**Which biaxial strain in the (001) plane gives Nb6BiSb (Pm-3) the mean nearest-neighbour distance we want**

What biaxial strain in the (001) plane puts the mean nearest-neighbour distance of Nb6BiSb (Pm-3) at 2.675 Å? Within 0.001 Å is good enough. We try settings one by one with PET-OMAD-S in UPET 0.3.1. The choices are -1.5, -1, -0.5 and 0 %. Those are the only settings we can run.

Let's begin at 0 %. We get 2.690 Å. So far the value is too high. We know that stretching a crystal usually moves its atoms apart. So the next setting is -1 %. It gives 2.675 Å. That is close enough to 2.675 Å. The search is done after two runs.